Finding the pressure that gives ZnSnO2 (P4mm) the volume per atom we want

We now use SevenNet 0.13.0 and SevenNet-l3i5+D3(BJ) to find out at what pressure the volume per atom of ZnSnO2 (P4mm) comes to 15.20 Å³, allowing a tolerance of 0.09 Å³. You cannot pick any setting you like, though. A run can be carried out at 0, 1, 2 and 4 GPa only.

We begin at 0 GPa, which gives 15.75 Å³. With the value currently too high, we can use the fact that pressure lowers the volume per atom. This points us to 1 GPa, which gives 15.16 Å³. That falls within the tolerance, and the search is complete.